For KLaTi2O6 (Amm2), we search for the strain along [100] under uniaxial stress at which the mean nearest-neighbour distance equals 2.0963 Å within 0.0020 Å. All runs use PBEsol in VASP. The set of possible settings consists of -2, -1, 0, +1 and +2 % and nothing in between.

A first run at 0 % returns 2.0810 Å. We know that stretching a crystal usually moves its atoms apart. With the current value too low, this points to +2 %, which yields 2.0976 Å. The result meets the target 2.0963 Å within the tolerance, and we stop here after two runs.